Search among 8 crystals that contain silicon for a minimum direct gap of 4.1 eV, tolerance 0.2 eV. Each candidate run separately with mBEEF in VASP. Below is the formation energy for every candidate, taken from earlier calculations.

| candidate | formation energy (eV/atom) |
|---|---|
| CdSiAs2 (I-42d) | −0.19 |
| CdCu2SiSe2S2 (Fmm2) | −0.49 |
| TiSiO4 (F-43m) | −3.20 |
| CdSiAsP (I2_12_12_1) | −0.22 |
| MgSiAs2 (I-42d) | −0.42 |
| HfSiO4 (F-43m) | −3.39 |
| ZrSiO4 (F-43m) | −3.35 |
| BaNa2SiS4 (I-42m) | −1.53 |

We pick using a trend seen before in crystals that contain silicon. Those with a higher formation energy mostly have a smaller minimum direct gap. The trend is not assumed beyond crystals that contain silicon.

1. HfSiO4 first. Result: 5.1 eV.
2. The value is too high. With a higher formation energy of −3.20 eV/atom, TiSiO4 is next and gives 4.9 eV.
3. Too high. Next comes BaNa2SiS4, whose formation energy is higher at −1.53 eV/atom. Its result is 3.7 eV.

End of search. Going by the results and the rule used, the formation energy we want is between −3.20 eV/atom and −1.53 eV/atom. No candidate left to try is in that window. Nearest so far: BaNa2SiS4 (3.7 eV).